Pressure required for a target lattice parameter a of Ta3Nb2Ru3 (R-3m)

Calculations with PW91 in SIESTA 5.4.2 determine the pressure at which the lattice parameter a of Ta3Nb2Ru3 (R-3m) comes to 5.95 Å, within 0.01 Å. Settings other than 0, 3, 6 and 12 GPa are not available.

A first run at 0 GPa yields 6.04 Å.

Because pressure usually shortens the lattice parameters, a value that is too high calls for a move to 6 GPa. That setting gives 5.97 Å.

The last step went the right way but not far enough, so the next run is at 12 GPa, further on. It gives 5.91 Å.

The search ends without a match. Settings 6 GPa and 12 GPa are neighbours whose results bracket 5.95 Å, yet both fall outside the tolerance. Closest is 6 GPa, at 5.97 Å, and a straight line between the two results meets the target near 8.0 GPa.